We sought the thickness of a film with (11-20) faces at which the density of states near the Fermi level of TaNbN2 (P-6m2) reaches 0.36 states/eV per atom, within 0.02 states/eV per atom. The density of states near the Fermi level was calculated with PBE in VASP. Only 4.5, 6, 7.4 and 8.9 Å are available as settings for the runs.

We started at 6 Å. This gives 0.61 states/eV per atom. The value exceeds the target. A second run at 4.5 Å gives 0.73 states/eV per atom. The step was in the wrong direction. A run at 8.9 Å, on the other side, gives 0.37 states/eV per atom. This meets the target within the tolerance. The search required three runs.

All runs described above are collected in the following table, in order.

| thickness (Å) | DOS within 0.2 eV of the Fermi level (states/eV per atom) |
|---|---|
| 6 | 0.61 |
| 4.5 | 0.73 |
| 8.9 | 0.37 |